**Tuning the electron affinity of Ge2SnC3 (Imm2) by thickness of a hydrogen-capped film with (010) faces**

The electron affinity of Ge2SnC3 (Imm2) should come to 1.99 eV, within 0.04 eV. The thickness of a hydrogen-capped film with (010) faces that achieves this is sought with HSE06@PBE in GPAW. These calculations used structures already relaxed with PBEsol. Runs are possible only at 5, 10, 15 and 20 Å.

Run one: 5 Å, giving 1.47 eV.

Run one took an extreme setting and fell short. Settings on one side are all that is left. Trying 10 Å gives 2.02 eV. Here the search ends, since the result is within the tolerance.